Which of 9 crystals of four elements has a mean nearest-neighbour distance of 2.19 Å, to within 0.03 Å? Each candidate is calculated in turn with PBEsol in GPAW. The table below gives the known mean atomic mass of every candidate.

| candidate | structure | mean atomic mass (u) |
|---|---|---|
| ScZnInC2 | P-4m2 | 50 |
| KYSO | P2/m | 44 |
| Na2ScBiSb | P4/nmm | 84 |
| Cd4SiGeO8 | P3m1 | 48 |
| Co3NiSiPb | P3m1 | 78 |
| Ni3RuSi2Ge2 | Pm | 60 |
| Na2Ag2TeSe | P4/nmm | 78 |
| MgZn3Te2Se2 | P3m1 | 79 |
| Sr2ZrHfO6 | P4/mbm | 54 |

Candidates are picked using a trend seen in earlier results for crystals of four elements, where a higher mean atomic mass mostly goes with a larger mean nearest-neighbour distance.

The first candidate is MgZn3Te2Se2, with a mean nearest-neighbour distance of 2.53 Å.

The result exceeds the target, so a crystal with a lower mean atomic mass is needed. Ni3RuSi2Ge2, with 60 u, gives 2.33 Å.

The last two results, joined by a straight line, reach the target at a mean atomic mass of approximately 47 u. The next candidate is therefore Cd4SiGeO8 (48 u), giving 1.88 Å.

On a linear estimate, the target corresponds to a mean atomic mass near 56 u. Among the remaining crystals Sr2ZrHfO6 is closest, at 54 u, and its result is 2.18 Å.

That matches the target of 2.19 Å, and the search stops after four runs.